I want to find which of 12 crystals of three elements has a maximum zone-centre phonon frequency without LO shift of 192.05 cm⁻¹, within 20.00 cm⁻¹. I calculate the maximum zone-centre phonon frequency without LO shift one candidate at a time with PBEsol in VASP. From earlier calculations I already have the mean nearest-neighbour distance for every candidate, listed below.

```
candidate              mean nearest-neighbour distance (Å)
SrLiO2 (P4/mmm)                                       2.11
LiHgN (half-Heusler)                                  2.35
BaSiF6 (R-3m)                                         1.84
MnPtAs (half-Heusler)                                 2.57
Hg2TeSe (I-42d)                                       2.71
AlSbAs2 (P-4m2)                                       2.55
ZnCuN (half-Heusler)                                  2.19
Co3PdSi4 (R3)                                         2.33
Ga2Se2S (Imm2)                                        2.30
ScGaO3 (P3m1)                                         2.01
RbBr2F (P4/mmm)                                       2.50
GeC3O8 (C2)                                           1.41
```

In earlier results for crystals of three elements, the mean nearest-neighbour distance and the maximum zone-centre phonon frequency without LO shift mostly move in opposite directions, with a larger mean nearest-neighbour distance usually meaning a lower maximum zone-centre phonon frequency without LO shift. This guides my choice. The first run, on BaSiF6, gives 708.98 cm⁻¹. Too high, so I move to a larger mean nearest-neighbour distance and pick RbBr2F (2.50 Å). The result is 278.99 cm⁻¹. Going by a straight line through the last two results, the target lies near a mean nearest-neighbour distance of 2.63 Å. The closest remaining candidate is MnPtAs, at 2.57 Å, which gives 206.01 cm⁻¹. The result is close enough to 192.05 cm⁻¹, which makes this the crystal I was after.